Problem: find the pressure for which the density of Mg2ZnO3 (Pmmm) is 4.79 g/cm³, within 0.01 g/cm³. Method: calculations with rigid-ion Morse, carried out in LAMMPS 22 Jul 2025. Calculations can only be carried out at the following settings: 0, 1.5, 3, 4.5 and 6 GPa.

Starting at 3 GPa, we obtain 4.86 g/cm³. It is known that pressure raises the density. Since the value so far is too high, this points the search toward 0 GPa, and that setting gives 4.79 g/cm³. Since this value lies within the tolerance, no further run is needed.